We searched for the biaxial strain in the (001) plane that brought the strain normal to the plane of SiGe (Pmma) to 0.4 %, within 0.1 %, using PBE calculations in VASP. Runs could be carried out only at -1, -0.5, +0.5 and +1 %.

We started at +0.5 %, which gave -0.3 %. The next setting followed from physics: a crystal that is stretched in a plane usually gets thinner across it. As the value was too low, we ran -1 %, which gave 0.7 %. A straight line through the last two runs reached the target at about -0.55 %. The nearest available setting was -0.5 %, which gave 0.4 %. That result was close enough to 0.4 %, so the search stopped after three runs.